## Tuning the volume per atom of Mn4Te3Se (Pm-3m) by varying the strain along [0001] under uniaxial stress

This search looked for the strain along [0001] under uniaxial stress that gave Mn4Te3Se (Pm-3m) a volume per atom of 21.703 Å³, within 0.010 Å³. The volume per atom was calculated with PBEsol, using GPAW. Runs were possible only at the settings -0.75, 0, +0.75 and +1.5 %, so the calculations were limited to these values.

I started at 0 %, which gave 21.680 Å³. At this point the value was too low. From physics, stretching a crystal usually gives it more volume. Following this, +0.75 % was run next and gave 21.737 Å³. The search ended without a suitable setting. The target of 21.703 Å³ lay between the results for 0 % and +0.75 %, which are neighbouring settings, but neither result was within the tolerance. The closer one was 0 %, with 21.680 Å³, and a straight line between the two results reached the target at about +0.30 %.